## Tuning the mean nearest-neighbour distance of FeAgO2 (Cmcm) by strain along [100] under uniaxial stress

This search looks for the strain along [100] under uniaxial stress at which FeAgO2 (Cmcm) has a mean nearest-neighbour distance of 2.062 Å, within 0.001 Å. Each run uses PBE in the unnamed code. Runs are available only at 0, +1, +2 and +3 %.

The first setting is 0 %. It gives 2.042 Å.

So far the result is too low. Because stretching a crystal usually moves its atoms apart, the search moved to +2 %. That run gave 2.055 Å.

From a straight line through the last two runs, the target lies at about +3.1 %. At +3 %, the nearest setting, the result is 2.062 Å.

No further runs are needed. The tolerance is met.